The question here is which biaxial strain in the (001) plane gives TaNbP2 (Pc) a mean nearest-neighbour distance of 2.490 Å, within 0.001 Å, and we settled it with LDA calculations in VASP 6.6.1. The available runs are restricted to -1.5, -0.75, 0, +0.75 and +1.5 %, and intermediate settings were not computed.

The first run, at 0 %, gives 2.503 Å. It is known that stretching a crystal usually moves its atoms apart. As the value so far is too high, the search turned to -1.5 %, where the result was 2.490 Å. This is within the tolerance, which ends the search after two runs.